We look for a crystal with a maximum zone-centre phonon frequency without LO shift of 531 cm⁻¹, within 20 cm⁻¹, among 13 crystals of space group P4/mmm. Candidates are calculated one at a time with PET-OMat-S, using UPET.

The following table gives the mean atomic mass of every candidate. These values are known beforehand.

```
candidate  mean atomic mass (u)
BaGa4Au3                    126
NiPd                         83
LaGa5Ir                      97
Mn2FeNi                      56
TiCo6W                       73
ZrVN2                        43
Mg2CoAg                      54
In2CuRh                      99
Ti2Al9W                      44
ZrCoSi2                      52
TaAl6W                       66
Li2PbPN                      53
TaWCN                        98
```

For crystals of space group P4/mmm, earlier results indicate that the maximum zone-centre phonon frequency without LO shift is mostly lower where the mean atomic mass is higher. The choice of candidates follows this trend. The first candidate is NiPd, and its maximum zone-centre phonon frequency without LO shift comes out at 239 cm⁻¹. The result is below the target. We therefore move to a crystal with a lower mean atomic mass, namely ZrVN2 (43 u), which gives 545 cm⁻¹. That value is close enough to 531 cm⁻¹, so this crystal is the one sought, found after two runs.